Task: find the biaxial strain in the (0001) plane at which the band gap of LiAlO2 (R-3m) reaches 6.101 eV, within 0.030 eV. Each run calculates the band gap with PBEsol in VASP 6.6.1. Only the settings -1, -0.5, 0, +0.5 and +1 % are available for runs.

Run 1 at -0.5 %: 6.514 eV. The value is too high. With only one run the direction is unknown, so the next run probes 0 % and gives 6.370 eV.

Drawing a straight line through the last two runs puts the target at about +0.93 %. The run at +1 %, nearest to it, gives 6.086 eV. The tolerance is met, which completes the search after three runs.